Finding the biaxial strain in the (0001) plane that gives NbWTeS3 (P3m1) a target in-plane stress

We looked for the biaxial strain in the (0001) plane that brings the in-plane stress of NbWTeS3 (P3m1) to -4.10 GPa (tolerance 0.40 GPa), calculating with PBE+D3(BJ) in GPAW 26.7.0. Calculations can only be run at the following settings: -1.6, -0.8, +0.8 and +1.6 %.

We started at -0.8 %, which gives -1.94 GPa. The value so far is too high. Since more stretching needs more tensile stress, the next run uses -1.6 %, which gives -3.97 GPa. This is close enough to -4.10 GPa, and the search ends after two runs.